A survey of crystals that contain selenium for a chosen Young's modulus

Calculations with PBEsol+D3 in GPAW are used to identify which of 8 crystals that contain selenium reaches a Young's modulus of 56.53 GPa, within 3.00 GPa, by taking the candidates one at a time.

Before the search begins, it helps to recall the volume per atom of each candidate, which earlier calculations have already provided. These values are given in the following table.

| candidate | structure | volume per atom (Å³) |
|---|---|---|
| BeSe | wurtzite | 16.67 |
| Zn3Te2Se | I-4m2 | 25.20 |
| Ba4SeS3 | Pm-3m | 32.27 |
| Cd3Te2Se | I-4m2 | 30.82 |
| BeSe | zinc blende | 16.65 |
| BeSe | NiAs type | 14.22 |
| Mg3ZnSe4 | P-43m | 24.46 |
| BeSe | rock salt | 14.21 |

Among crystals that contain selenium, a larger volume per atom has mostly gone together with a lower Young's modulus in earlier results, and the search uses this to decide which candidate to try.

1. Our first calculation is for BeSe (wurtzite), and it returns a Young's modulus of 130.78 GPa.
2. That result is too high, so a crystal with a larger volume per atom comes next: Zn3Te2Se, whose volume per atom is 25.20 Å³. It gives 66.36 GPa.
3. Since the value lies above the target, we turn to a crystal with a larger volume per atom, namely Cd3Te2Se with 30.82 Å³, and obtain 38.10 GPa.

The results gathered so far, read alongside the rule that steered the search, point to a volume per atom somewhere between 25.20 Å³ and 30.82 Å³ for the crystal we are looking for. None of the remaining candidates lies in that range, so the search stops here. Of all the crystals computed, Zn3Te2Se came nearest, at 66.36 GPa.